**The biaxial strain in the (010) plane at which CoNi2Cu (P2/m) reaches the wanted mean nearest-neighbour distance**

We looked for the biaxial strain in the (010) plane that brings the mean nearest-neighbour distance of CoNi2Cu (P2/m) to 2.395 Å, with a tolerance of 0.004 Å, using PBEsol in Quantum ESPRESSO. Our choice was restricted to the settings we could actually run, which were -3.6, -2.4, -1.2 and 0 %.

The first run, at −1.2 %, gives 2.423 Å. Since stretching a crystal usually moves its atoms apart and our value was too high, it made sense to try −3.6 % next. That run gave 2.364 Å. A straight line through the last two runs reaches the target at about −2.3 %. The nearest setting we can use is −2.4 %, and it gives 2.394 Å. That is within the tolerance, so the search stops here.